Finding a crystal with the required elastic constant C12 among crystals that contain sulfur

Task: among 11 crystals that contain sulfur, identify one whose elastic constant C12 is 40.82 GPa to within 0.80 GPa. The elastic constant C12 is obtained with PET-OMat-S+D3(BJ) calculations in UPET, one crystal at a time.

From earlier calculations, the volumes per atom of the candidates are as follows.

```
candidate	structure	volume per atom (Å³)
PtSn2SeS5	P3m1	21.07
Al2SeS	P6_3mc	22.95
Cd2TeS	P3m1	29.76
MoSeS	P-3m1	18.58
Ga2S3	P-3m1	18.72
Al2S3	P-3m1	18.05
ZrPt3S8	P-3m1	19.16
Sn4Se3S5	P3m1	23.83
ZrHfSn3Se5S5	P3m1	23.81
In2S3	P-3m1	22.29
Zn3HgS4	P3m1	20.94
```

Earlier results suggest that, for crystals that contain sulfur, a larger volume per atom usually comes with a lower elastic constant C12, so we choose accordingly.

First, Al2SeS: 28.61 GPa.

Too low, so Al2S3 is tried next, with its smaller volume per atom of 18.05 Å³. Result: 47.30 GPa.

A linear estimate from the last two results gives a volume per atom of roughly 19.75 Å³. The closest remaining candidate is ZrPt3S8, at 19.16 Å³, which gives 48.62 GPa.

Against expectation, ZrPt3S8 moved away from the target. The volume per atom is therefore not decisive on its own. The search continues. Since the value exceeds the target, we choose a larger volume per atom: In2S3 (22.29 Å³), which gives 40.78 GPa.

This is the crystal we were looking for, so the search ends here.